The aim is to establish, by Tersoff calculations in LAMMPS 22 Jul 2025, the biaxial strain in the (111) plane at which the volume per atom of ZnO (zinc blende) equals 11.594 Å³ to within 0.030 Å³. Runs are limited to -3, -2, -1 and 0 %, and no intermediate settings are available.

A first calculation at -2 % yields 11.546 Å³. It is known that stretching a crystal usually gives it more volume. As the present value is too low, the next run uses -1 %, which returns 11.671 Å³. The target of 11.594 Å³ falls between the results for the neighbouring settings -2 % and -1 %. Neither is within tolerance, so the search closes with no setting found. The best available is -2 % at 11.546 Å³, and a straight-line estimate puts the target near -1.6 %.